Question: at which biaxial strain in the (0001) plane does the mean nearest-neighbour distance of CdNiO2 (R-3m) reach 2.2140 Å, within 0.0020 Å? Calculations with PBE in VASP are used to answer it. The settings at which a run can be performed are -1.2, 0, +1.2 and +2.4 %, and no intermediate values are available.

Run 1 is made at 0 %. Result: 2.1973 Å.

+2.4 % is chosen next because the value so far is too low and stretching a crystal usually moves its atoms apart. It gives 2.2178 Å.

The target lies between the results at 0 % and +2.4 %, so the next run is at +1.2 %, between them. It gives 2.2074 Å.

The target of 2.2140 Å lies between the results for +1.2 % and +2.4 %, two neighbouring settings, but neither result is within the tolerance. The search ends without a match. The closest result is 2.2178 Å, from +2.4 %. A straight line between the two results reaches 2.2140 Å at about +2.0 %.